### Searching among crystals of space group P6_3/mmc for a target maximum zone-centre phonon frequency without LO shift

I searched 14 crystals of space group P6_3/mmc for one with a maximum zone-centre phonon frequency without LO shift of 171.07 cm⁻¹, allowing 20.00 cm⁻¹ either way. The maximum zone-centre phonon frequency without LO shift of each candidate came from a separate PBEsol calculation in SIESTA.

Here is the mean nearest-neighbour distance of each candidate, taken from earlier calculations:

\begin{tabular}{lr}
\hline
candidate & mean nearest-neighbour distance (Å) \\
\hline
MgSn3 & 3.2472 \\
TiGe & 2.5127 \\
Al & 2.8388 \\
SrAgP & 2.7701 \\
WAs2 & 2.4823 \\
K2LiAs & 3.0986 \\
ScInO3 & 2.0838 \\
ReB2 & 1.9598 \\
Ti2GaSi & 2.5288 \\
GaBiO3 & 2.0308 \\
Sn & 2.8381 \\
Li3Mg & 3.0121 \\
LaZnSi & 2.6872 \\
Ti2GaB & 2.3439 \\
\hline
\end{tabular}

For crystals of space group P6_3/mmc, earlier results suggest a trend: the mean nearest-neighbour distance and the maximum zone-centre phonon frequency without LO shift tend to move in opposite directions, so those with a larger mean nearest-neighbour distance mostly have a lower maximum zone-centre phonon frequency without LO shift. This guides which one to pick.

The search begins with SrAgP. Its maximum zone-centre phonon frequency without LO shift is 261.25 cm⁻¹. The result is above the target. I therefore moved to a crystal with a larger mean nearest-neighbour distance, namely Li3Mg (3.0121 Å), which gives 350.21 cm⁻¹. This time the rule of thumb failed: Li3Mg ended up further from the target. Clearly there is more to it than the mean nearest-neighbour distance, but the search continues. Being too high, this led us to a candidate with a larger mean nearest-neighbour distance, namely MgSn3 (3.2472 Å), for which the calculation gives 163.07 cm⁻¹. This is close enough to the target of 171.07 cm⁻¹, so the search ends here, after three runs.